# Screening films with (010) faces for a given net spin moment per atom

Target: net spin moment per atom = 0.80 μB ± 0.04 μB. Candidates: 11 films with (010) faces. Method: PBEsol in SIESTA, one candidate per run. The table lists the density of states near the Fermi level of each candidate as obtained in earlier calculations.

| candidate | crystal structure | film | DOS within 0.2 eV of the Fermi level (states/eV per atom) |
|---|---|---|---|
| Sr3Fe2O5(010) | Immm | 7.6 Å | 0.46 |
| Fe2Co2NiPt(010) | Amm2 | 7.3 Å | 1.04 |
| HfVO4(010) | Cmmm | 6.6 Å | 0.30 |
| Ni3Pd(010) | P2_1/m | 5.4 Å | 1.65 |
| ZrVSe4(010) | Pc | 12.6 Å | 0.42 |
| Hf2V2SeO7(010) | – | 13 Å, Se at the surface | 0.56 |
| Hf2V2SO7(010) | – | 13 Å, S at the surface | 0.53 |
| MnW(010) | Cmmm | 6.4 Å | 1.12 |
| Fe3Co5W2(010) | – | 10 Å, W at the surface | 1.27 |
| Ni2Pd(010) | Immm | 8.8 Å | 1.69 |
| CrPbO4(010) | Cmmm | 6.7 Å | 0.41 |

Earlier results for films with (010) faces show that those with a higher density of states near the Fermi level mostly have a larger net spin moment per atom. This guides the choice of the next candidate.

Run 1: HfVO4(010), 0.17 μB. The value is below the target, which calls for a higher density of states near the Fermi level. Fe2Co2NiPt(010), at 1.04 states/eV per atom, gives 1.68 μB. A linear estimate gives about 0.61 states/eV per atom for the density of states near the Fermi level required. Among the candidates not yet calculated, Hf2V2SeO7(010) is closest at 0.56 states/eV per atom. Its result is 0.18 μB. For the target of 0.80 μB, the results so far and the search rule place the density of states near the Fermi level of the wanted crystal between 0.56 states/eV per atom and 1.04 states/eV per atom. None of the untried candidates falls within these bounds. The nearest value found was 0.18 μB, for Hf2V2SeO7(010).